## Crystals of space group Cm: screening by shear modulus

Search among 15 crystals of space group Cm for one with a shear modulus of 48.13 GPa, with a tolerance of 2.00 GPa. The shear modulus of each candidate is calculated in turn, with MACE-MPA-0+D3(BJ) in MACE. The table below collects the mean nearest-neighbour distance of each candidate, known from previous calculations.

| candidate | mean nearest-neighbour distance (Å) |
|---|---|
| Bi3AsSe6 | 2.7938 |
| WMoTe4 | 2.7110 |
| AlGa2InS6 | 2.3223 |
| Al3In3Sb2As2P2 | 2.4870 |
| ZrTiPb2O6 | 2.0362 |
| Y4S5O | 2.5285 |
| Mg2ScGa3O8 | 1.9529 |
| Bi5SbTe2S7 | 2.7878 |
| W2MoSe2S4 | 2.4337 |
| Rb2KNaS6 | 2.5071 |
| Mg2Cd6Te3Se4S | 2.6211 |
| AlGaIn8Sb10 | 2.7541 |
| YSc4In2N7 | 2.2471 |
| W2TeSe2S | 2.5101 |
| InBi4SbTe9 | 3.0450 |

Guiding the choice: in earlier results for crystals of space group Cm, those with a larger mean nearest-neighbour distance mostly had a lower shear modulus.

First candidate: Al3In3Sb2As2P2, with a shear modulus of 26.46 GPa.

The result lies below the target, so the search moves to a smaller mean nearest-neighbour distance. YSc4In2N7, at 2.2471 Å, gives 121.67 GPa.

The linear estimate from the last two results is a mean nearest-neighbour distance of about 2.4324 Å. Of the crystals left, W2MoSe2S4, at 2.4337 Å, is nearest, and it gives 48.07 GPa.

That matches the target within tolerance, and the search ends with this crystal.